## Crystals that contain tin with a target refractive index at 193 nm: a computational search

The aim is to find, among 11 crystals that contain tin, a crystal whose refractive index at 193 nm equals 2.249 to within 0.060. Candidates are evaluated successively by r2SCAN calculations with VASP 6.6.1. For each candidate, the band gap has been determined in earlier calculations. These values are collected below.

| candidate | structure | band gap (eV) |
|---|---|---|
| CdHgSn2Se2 | Pccm | 0.0 |
| Au3Sn | Imm2 | 0.0 |
| TiSnBr6 | Fm-3m | 1.5 |
| Si3Sn3P8 | Pm | 0.0 |
| SrSnO3 | Imma | 2.5 |
| Mg4ZnSnO6 | P-3m1 | 0.5 |
| CdHgSn2Se2 | Pmma | 0.0 |
| SnSe2 | Pbcn | 0.0 |
| Mg2Ag4GeSnSe8 | C2 | 0.8 |
| TiTaSn2O6 | Fm-3m | 0.0 |
| TaAlSn2O6 | Fm-3m | 2.2 |

For crystals that contain tin, prior data suggest that the band gap and the refractive index at 193 nm rise together: a larger band gap mostly coincides with a higher refractive index at 193 nm. This relation is used to guide the search.

The first candidate is SnSe2, with a calculated refractive index at 193 nm of 0.936.

The result being too low, the search proceeds to SrSnO3, whose band gap of 2.5 eV is larger. It returns 2.280.

With this result, the desired crystal has been found after two runs in total.